## Search for a target band gap among crystals of space group P-1

Calculations with PBEsol in SIESTA 5.4.2, carried out for one candidate at a time, are used to find which of 10 crystals of space group P-1 has a band gap of 2.1 eV within 0.1 eV.

Earlier calculations give the mean nearest-neighbour distance of each candidate, as listed in the following table.

| candidate | mean nearest-neighbour distance (Å) |
|---|---|
| ZnSn3O4 | 2.11 |
| Zn2NiCuS8 | 2.19 |
| MgWH2O5 | 1.55 |
| WMoO6 | 1.79 |
| Zr2HfTiO8 | 2.01 |
| CaC2 | 1.71 |
| HfSi2SnO8 | 1.83 |
| Sr5Sb3O12 | 2.15 |
| Sr2CrN3 | 2.04 |
| HfSiSn2O8 | 1.91 |

Among crystals of space group P-1, a larger mean nearest-neighbour distance has in earlier results mostly gone together with a smaller band gap, and the selection follows this relation.

For the first candidate, Sr2CrN3, the calculation gives 0.6 eV. As the result falls short of the target, the next candidate has a smaller mean nearest-neighbour distance. This is HfSi2SnO8, at 1.83 Å, which gives 2.4 eV. The last two results, taken on a straight line, point to a mean nearest-neighbour distance of about 1.86 Å. The closest remaining crystal, HfSiSn2O8 with 1.91 Å, gives 2.1 eV. This crystal thus meets the target of 2.1 eV within the tolerance and ends the search after three runs.